The aim is to find the biaxial strain in the (001) plane at which ZrNbCN (P4/mmm) has a volume per atom of 11.35 Å³, to within 0.02 Å³. I use PBEsol in GPAW 26.7.0. The settings I can compute are limited to -0.5, 0, +0.5 and +1 %.

I start at 0 % and obtain 11.44 Å³.

Result so far: too high. It is known that stretching a crystal usually gives it more volume, which points to −0.5 %. That run gives 11.34 Å³. That is within the tolerance, so the search ends here.